### Which biaxial strain in the (111) plane gives Mg4SiPbO8 (F-43m) the wanted density

Using VASP 6.6.1 with PBEsol, we vary the biaxial strain in the (111) plane for Mg4SiPbO8 (F-43m) until its density comes to 4.889 g/cm³, within 0.009 g/cm³. The setting can take the values 0, +1, +2 and +3 %, and runs at intermediate settings are not possible.

The search begins at 0 %, which gives 5.075 g/cm³. The current result is too high, and stretching a crystal usually lowers its density. The search accordingly continues with +2 % and obtains 4.950 g/cm³.

From the last two runs, a linear estimate gives +3.0 %. At +3 %, the closest available setting, the result is 4.892 g/cm³. This is within the tolerance, so the search stops here.